To find out which biaxial strain in the (001) plane gives BaHf2PbO6 (P4/mmm) a volume per atom of 14.777 Å³, within 0.030 Å³, we carry out a series of SevenNet-0 calculations in SevenNet 0.13.0. Calculations are available only at the following settings: -1.6, -0.8, 0, +0.8 and +1.6 %.

We begin at 0 % and obtain 14.601 Å³. With the result too low, we can rely on a simple physical fact: stretching a crystal usually gives it more volume. The setting that this suggests next is +1.6 %, and it gives 14.937 Å³.

A straight line through the last two runs reaches the target at about +0.84 %. The nearest available setting is +0.8 %, which gives 14.767 Å³. That is close enough to the target of 14.777 Å³, and the search stops.